Task: search 11 films that contain oxygen for an ionisation energy of 6.13 eV within 0.07 eV, running PBE in GPAW for one candidate at a time. The structures had been relaxed beforehand with a different method, PBEsol.

From earlier calculations, the candidates have the following values of band gap.

| candidate | crystal structure | film | band gap (eV) |
|---|---|---|---|
| CaSb2O6(11-20) | P-31m | 5.3 Å | 1.8 |
| Hf2In2O7(010) | C2/m | 4.5 Å | 2.4 |
| VSbO4(100) | I-4m2 | 3.9 Å | 2.4 |
| LiAlO2(001) | P4_12_12 | 9.4 Å | 3.9 |
| CdSO4(100) | Pmn2_1 | 16.3 Å | 2.9 |
| Hf2SO3(001) | – | 10 Å, S at the surface | 2.5 |
| AlInCO(11-20) | P3m1 | 3.4 Å | 0.5 |
| Si2SO3(0001) | – | 7 Å, S at the surface | 3.1 |
| LiInO2(001) | I4_1/amd | 4.6 Å | 0.8 |
| AlHO2(001) | Pa-3 | 7.1 Å | 4.1 |
| TiO2(001) | I4_1/amd | 4.8 Å | 1.9 |

For films that contain oxygen, earlier results show that those with a larger band gap mostly have a higher ionisation energy, so the choice follows band gap. The first candidate is LiAlO2(001), with an ionisation energy of 6.28 eV. Too high, so the next pick has a smaller band gap: Si2SO3(0001), 3.1 eV, giving 6.84 eV. With Si2SO3(0001), the result departs from the target despite the rule of thumb. Band gap is therefore not everything, and we proceed. To bring the value down, we choose a smaller band gap. TiO2(001) has 1.9 eV and gives 6.13 eV. This is the one looked for. It agrees with 6.13 eV within the tolerance.